### Screening of crystals of space group I-4m2 for a chosen minimum optical phonon frequency

Which of 13 crystals of space group I-4m2 has a minimum optical phonon frequency of 123.24 cm⁻¹, within 6.00 cm⁻¹? We calculate minimum optical phonon frequency for one candidate at a time, at the PET-OMat-S level with UPET. Earlier calculations give the bulk modulus of each candidate, as listed below.

| candidate | bulk modulus (GPa) |
|---|---|
| Si4SnC5 | 185.8 |
| CaZnNiP2 | 71.6 |
| MgHg4Se5 | 41.6 |
| CaCoNiSn2 | 66.3 |
| VMnC | 124.5 |
| Al2GaSbAs2 | 57.0 |
| Si4GeC5 | 198.2 |
| Zn2CdSe2S | 54.4 |
| MnFeCo2 | 127.2 |
| Nb4CN2 | 249.1 |
| FeCoB2 | 268.0 |
| Zn5Te2S3 | 56.1 |
| CaCoNiAs2 | 82.8 |

For crystals of space group I-4m2, earlier results show that a higher bulk modulus mostly goes with a higher minimum optical phonon frequency. This trend guides the choice of the next candidate. The first candidate, MgHg4Se5, gives a minimum optical phonon frequency of 22.07 cm⁻¹. Next is Si4SnC5, whose bulk modulus of 185.8 GPa is higher. Its result is 137.55 cm⁻¹. A lower bulk modulus is needed, and VMnC (124.5 GPa) is calculated next, returning 126.36 cm⁻¹. This identifies the crystal sought, which concludes the search.